Here we search for one setting. What biaxial strain in the (10-10) plane brings the minimum optical phonon frequency of Ru (hcp) to 190.99 cm⁻¹? We accept any result within 0.90 cm⁻¹. The runs use VASP with PBE. Runs are possible at -2.4, -1.6, -0.8 and 0 %, and at no other setting.

We start at -0.8 %. The result is 195.92 cm⁻¹. We are too high, and one point says nothing about the slope. Next we run at -1.6 %, and get 202.78 cm⁻¹. Fit a straight line to the last two points. The target falls at roughly -0.23 %. So we run at 0 %, the nearest setting. We get 191.41 cm⁻¹. Target met. At 0 % the result is 191.41 cm⁻¹. The search took three runs in all.